To find the shear strain between [0001] and [11-20] that brings the mean nearest-neighbour distance of HfWN2 (P-6m2) to 2.1794 Å (within 0.0010 Å), I ran a series of PET-OMat-S calculations in UPET. Runs are only possible at 0, +1.12, +2.25 and +3.38 %, so I'll stick to those.

First I tried 0 %. That gives 2.1980 Å. With the first run placed at one end of the range of settings and its result too high, all remaining candidates lie on a single side. Among them, +2.25 % comes next, and it gives 2.1794 Å. That meets the target within the tolerance, after two runs.